### Search over pressure for a target mean nearest-neighbour distance of ScAlO3 (R3c)

For ScAlO3 (R3c), the pressure is sought at which the mean nearest-neighbour distance equals 1.9285 Å to within 0.0009 Å. The runs were made in MACE with MACE-MPA-0. Runs are possible at 0, 2, 4 and 6 GPa and at no other settings.

A first run was made at 2 GPa, giving 1.9220 Å. It is known that pressure usually brings the atoms closer together. As the current value is too low, 0 GPa is chosen for the next run, and a value of 1.9281 Å is obtained. The tolerance is met, so the search is ended here.